Search over biaxial strain in the (001) plane for the density of NbCrO4 (I-4m2)

Sought: the biaxial strain in the (001) plane that gives NbCrO4 (I-4m2) a density of 4.720 g/cm³ ± 0.008 g/cm³. Method: r2SCAN. Program: VASP. Calculations are available only at 0, +1, +2 and +3 %.

Run 1: 0 %, result 4.821 g/cm³. The result is too high. The next setting, +2 %, was taken on the side indicated by the fact that stretching a crystal usually lowers its density. It gave 4.722 g/cm³. This meets the target: at +2 %, the value is 4.722 g/cm³. The search took two runs.